Finding a crystal with a set band gap among crystals that contain beryllium

Which of 12 crystals that contain beryllium has a band gap of 4.26 eV, within 0.30 eV? We calculate the band gap one candidate at a time with r2SCAN in GPAW 26.7.0. The crystal structures had been relaxed with PBE before these calculations.

For each candidate, the mean atomic mass is known in advance:

| candidate | structure | mean atomic mass (u) |
|---|---|---|
| KBe2BO3F2 | R32 | 17 |
| BeGeAsP | R3m | 47 |
| BeNi | CsCl type | 34 |
| Be2AlN2Cl | P-6m2 | 18 |
| BeS | zinc blende | 21 |
| LiBe2GeSn | P4/nmm | 43 |
| ScBe2N2Cl | P-6m2 | 21 |
| ScBe5 | P6/mmm | 15 |
| ZnBeO2 | P3m1 | 27 |
| BeCo | CsCl type | 34 |
| BeO | P4_2/mnm | 13 |
| ZnBe2Al2Cu | Pm | 33 |

Among crystals that contain beryllium, a higher mean atomic mass has mostly gone with a smaller band gap in earlier results, and this guides which candidate we try. We start with ZnBe2Al2Cu. Its band gap comes out as 0.00 eV. That's too low, so next is a crystal with a lower mean atomic mass: ScBe5, at 15 u. It gives 0.00 eV. The result is below the target, which points to a crystal with a lower mean atomic mass. For BeO, with a mean atomic mass of 13 u, the value obtained is 7.85 eV. The search ends here without a match. Going by the results so far and the rule that guided the search, the crystal we want should have a mean atomic mass between 13 u and 15 u, but none of the untried candidates falls in that range. The closest result came from BeO, at 7.85 eV.